## Finding the pressure that gives MoS2 (P6_3/mmc) a target band gap

At which pressure does the band gap of MoS2 (P6_3/mmc) reach 0.92 eV, within 0.02 eV? Calculations with G0W0@LDA in ABINIT answer this. Before these calculations, the crystal structures had been relaxed with PBE+D3(BJ). Calculations are available only at the following settings: 0, 1.5, 3 and 4.5 GPa.

Starting at 1.5 GPa, the run gives 1.06 eV. This is too high, and one run does not show which way to go. A second run at 4.5 GPa gives 0.89 eV. The runs at 1.5 GPa and 4.5 GPa lie on either side of the target. At 3 GPa, in between, we obtain 0.97 eV. The search ends without a match. Settings 3 GPa and 4.5 GPa are neighbours, and their results enclose the target of 0.92 eV, yet both miss the tolerance. Closest is 4.5 GPa at 0.89 eV. Linear interpolation places the target near 3.9 GPa.